The mean nearest-neighbour distance of CuAgSnSe3 (Cm) depends on the strain along [100] under uniaxial stress. We look for the setting that gives 2.4856 Å, within 0.0005 Å. Each run uses MACE-MPA-0 in MACE. We can run the calculation only at -1.5, -0.75, 0, +0.75 and +1.5 %.

We begin with 0 %. This gives 2.4877 Å. Physics points the way here: stretching a crystal usually moves its atoms apart. With the value too high, we pick -0.75 %. The result is 2.4854 Å. The result is within the tolerance, so no further run is needed.